# Setting the transverse strain of SrCuSb (P6_3/mmc) through the strain along [0001] under uniaxial stress

The question here is at which strain along [0001] under uniaxial stress the transverse strain of SrCuSb (P6_3/mmc) reaches -0.144 %, within 0.030 %. I answered it with r2SCAN calculations in VASP. I should say that runs are possible at -2, -1, +1 and +2 % and at nothing in between.

The first run was at -2 %, with a result of 0.334 %. Up to now the value is too high. It is known that a crystal that is stretched in one direction usually shrinks across it. Following that, the search moves on to +1 %, where the result is -0.164 %. That meets the target within the tolerance, so there was no need to go further. In all, the search used two runs.